Crystals that contain germanium screened for minimum direct gap

The question is which of 12 crystals that contain germanium has a minimum direct gap of 1.56 eV, within 0.20 eV. I calculated the minimum direct gap for one candidate at a time, with PBE0@PBE in GPAW. I took structures that had already been relaxed with PBEsol.

For all candidates, the mean atomic mass is known beforehand:

| candidate | structure | mean atomic mass (u) |
|---|---|---|
| GeTe2O6 | P2_1/c | 47 |
| SiGe | Ama2 | 50 |
| Cs2GeSnBr6 | P4/m | 94 |
| Ge2SiN4 | Imma | 33 |
| Si2GeSnO8 | Pmmm | 31 |
| SiGeN2O | Cc | 29 |
| SiGe3O8 | C2/m | 31 |
| Ge3SnO8 | C2 | 39 |
| CdGePbSe4 | I-4 | 101 |
| Ge3N4 | I-43d | 39 |
| SiGeSn2O8 | Cmmm | 39 |
| Na2MgGeO4 | C2/m | 26 |

The choice was guided by earlier results for crystals that contain germanium. In those, a higher mean atomic mass mostly came with a smaller minimum direct gap.

The search began with Ge2SiN4. That gives 4.34 eV.

The value is too high. Next came Cs2GeSnBr6, with a higher mean atomic mass of 94 u. That gives 1.51 eV.

So this is the crystal that meets 1.56 eV.